We look among 14 crystals of three elements for a shear modulus of 106.26 GPa, within 4.00 GPa. The shear modulus is computed for a single candidate at a time, using SevenNet-l3i5+D3(BJ) in SevenNet.

Past calculations have worked out the mean nearest-neighbour distance for each of these crystals. The table below collects them.

\begin{tabular}{lr}
\hline
candidate & mean nearest-neighbour distance (Å) \\
\hline
HfSiC2 (P3m1) & 1.9461 \\
MgZnSe2 (P3m1) & 2.4843 \\
GaAlN2 (P3m1) & 1.9091 \\
KNa3Se2 (P-4m2) & 2.9899 \\
LiScSe2 (I4\_1/amd) & 2.6765 \\
GaInSb2 (P3m1) & 2.7027 \\
GdY2N3 (P-3m1) & 2.4485 \\
Al5GaN6 (P31m) & 1.8930 \\
MgGeO3 (C2/m) & 1.8735 \\
SrMg3O4 (Pm-3m) & 2.2825 \\
GaInN2 (P3m1) & 2.0047 \\
Na3AsSe3 (R3c) & 2.6418 \\
Bi2Te2O (C2/m) & 2.8366 \\
ScAl3O6 (R3) & 1.8892 \\
\hline
\end{tabular}

Earlier results for crystals of three elements show a pattern. Those with a larger mean nearest-neighbour distance mostly have a lower shear modulus. This guides the choice of the next candidate.

We start with KNa3Se2. The result is 9.90 GPa. Too low. GaInN2 has a smaller mean nearest-neighbour distance, namely 2.0047 Å, so it comes next. It gives 63.57 GPa. To bring the value up, we need a smaller mean nearest-neighbour distance. ScAl3O6 has 1.8892 Å and gives 116.53 GPa. A linear estimate points to a mean nearest-neighbour distance near 1.9116 Å. The nearest remaining candidate is GaAlN2, with 1.9091 Å. Its result is 103.94 GPa. That is close enough to 106.26 GPa. The search among the crystals ends here.